The aim here is to find the biaxial strain in the (001) plane at which Cd2Sb2O7 (Fd-3m) attains a volume per atom of 12.26 Å³, to within 0.02 Å³. The volume per atom is computed with PET-OMat-S+D3(BJ) in UPET. It should be kept in mind that the calculations were restricted to -3, -2, -1 and 0 %.

The first run, at -2 %, gives 12.41 Å³. The current value is too high, and the physics offers a clear guide here: stretching a crystal usually gives it more volume. Following this, the search turns to -3 %, where the value is 12.26 Å³. With the result now inside the tolerance, the search ends. It required two runs in all.